The share of Ge replaced by Si is sought at which the volume per atom of ZnGeP2 (P-4m2) comes to 19.2 Å³ (tolerance 0.1 Å³). Method: r2SCAN in the unnamed plane-wave code. Runs can be made at 0, 33.3, 66.7 and 100 % only.

The first run, at 33.3 %, gives 19.5 Å³. Too high, so a probe at 100 % follows and gives 18.9 Å³. The last two runs, joined by a straight line, point to about 67 %. At 66.7 %, the closest available, the result is 19.2 Å³. The answer is 66.7 %, where the value is 19.2 Å³, found in three runs.